The question was which of 12 crystals that contain strontium had a formation energy of -2.575 eV/atom, within 0.100 eV/atom. I calculated the formation energy for one candidate at a time with MACE-MPA-0 in MACE.

Earlier calculations had given the volume per atom for every candidate, listed below.

| candidate | volume per atom (Å³) |
|---|---|
| Sr2Sb2S3O2 (C2/m) | 22.56 |
| Sr3LaSi8 (C222) | 22.34 |
| Sr2NbSbO6 (I4/m) | 14.80 |
| BaSr3Ta2In2O12 (I4mm) | 14.39 |
| BaSrAu4O8 (I-4) | 15.36 |
| SrTi2PbO6 (Cmcm) | 12.42 |
| SrMn2As2 (P-3m1) | 21.56 |
| BaSrZr2O6 (Pmm2) | 15.14 |
| Sr2HfRuO6 (P4/mcc) | 13.34 |
| BaSrHf6O12 (R3m) | 13.48 |
| SrHfTiPbO6 (Pmmm) | 13.34 |
| Sr2Cu3I2O4 (I4/mmm) | 20.34 |

For crystals that contain strontium, a larger volume per atom had mostly gone with a higher formation energy in earlier results. I chose candidates with that in mind.

My first pick was SrMn2As2, with a result of -0.480 eV/atom.

The result was above the target, so the next candidate needed a smaller volume per atom. I chose BaSrHf6O12 (13.48 Å³), which gave -2.984 eV/atom.

A linear estimate from the previous two results put the target at a volume per atom near 14.80 Å³. Next was Sr2NbSbO6, whose volume per atom of 14.80 Å³ was the closest left, and it came out at -2.556 eV/atom.

Since that was close enough to -2.575 eV/atom, this crystal was the one sought.